We want the density of ZnPt (P4/mmm) to be 15.74 g/cm³, give or take 0.03 g/cm³. The setting we change is the pressure. Each run is a PET-OMAD-S calculation in UPET 0.3.1. Pick from 0, 2.5, 5 and 7.5 GPa. Those are the only settings we can run.

The first run, at 0 GPa, gives 15.51 g/cm³. The last value was too low. Since pressure raises the density, the right move is toward 5 GPa. The result there is 15.91 g/cm³. The linear estimate from the last two runs is about 2.9 GPa. The nearest setting is 2.5 GPa. There we get 15.72 g/cm³. Target met: 2.5 GPa gives 15.72 g/cm³. In total we made three runs.